## Screening of crystals of four elements for a chosen band gap

Goal: a band gap of 5.620 eV (tolerance 0.200 eV) among 8 crystals of four elements. Method: HSE06@PBE in GPAW 26.7.0, one candidate per run. Structural relaxation was done separately, with PBE, before these runs.

I list the candidates with their mean atomic mass, which was available before the search.

```
candidate   structure  mean atomic mass (u)
SrCaHgSn        I-4m2                111.75
InBSbP           P3m1                 69.59
CaSnB2O6          R-3                 27.64
Zr2SiGeO8        Cmmm                 34.26
RbYHf2O6       P4/mmm                 62.73
Cs2Mg3SeN2     P6/mmm                 55.71
Ga5InAs5P          Cm                 72.42
Y2GeSnO7           Cm                 43.74
```

I guide the choice by a trend seen in earlier results for crystals of four elements: those with a higher mean atomic mass mostly have a smaller band gap. I began with InBSbP, whose band gap I calculated as 0.792 eV. To bring the value up, I picked CaSnB2O6, with a lower mean atomic mass (27.64 u), and got 5.541 eV. This is the crystal the search was meant to find, and no further candidates need checking.